The question here is at which thickness of a film with (10-10) faces the surface energy of YAl2N3 (P-3m1) reaches 2.48 J/m², within 0.03 J/m². Calculations with PBE in Quantum ESPRESSO 7.5 answer it. One thing to be aware of is that the setting cannot be varied freely. Runs are possible at 5.4, 8.1, 10.8 and 13.4 Å and at no other values.

I started at 13.4 Å, which gives 1.94 J/m².
Starting at an extreme setting has a useful consequence here: the value was too low, so every remaining candidate lies on the same side. The next run used 10.8 Å and returned 2.37 J/m².
That step went the right way but not far enough, so the next run is at 5.4 Å, further on. It gives 2.58 J/m².
Now the target is caught between 5.4 Å and 10.8 Å, so 8.1 Å comes next. It gives 2.48 J/m².
Since this is within the tolerance, the search is finished, with four runs in total.